Using UPET 0.3.1 with PET-OMat-S, we change the pressure for Ni2PtSi2Ge (Pmm2) until its mean nearest-neighbour distance lies within 0.0020 Å of 2.3328 Å. Runs can be done only at 0, 4, 8 and 16 GPa.

Starting point: 8 GPa, giving 2.3219 Å.

The current result is too low. Because pressure usually brings the atoms closer together, the step goes to 4 GPa. It gives 2.3317 Å.

The result is close enough to 2.3328 Å, and the search ends here.